This section searches for the pressure that brings the minimum optical phonon frequency of MgBe2N2 (P-3m1) to 341.6 cm⁻¹, within 0.8 cm⁻¹. All runs use PBEsol in VASP. We can only run the calculations at 0, 1.5, 3 and 4.5 GPa.

At 0 GPa, our first run yields 325.5 cm⁻¹.
I start at one end of the range, and the result falls short. This leaves settings on one side only. With 3 GPa, the value becomes 336.0 cm⁻¹.
We fit a straight line to the last two runs and find the target at roughly 4.6 GPa. Running at 4.5 GPa, the nearest available setting, gives 341.1 cm⁻¹.
The search stops here, with three runs in total, because this value matches 341.6 cm⁻¹ closely enough.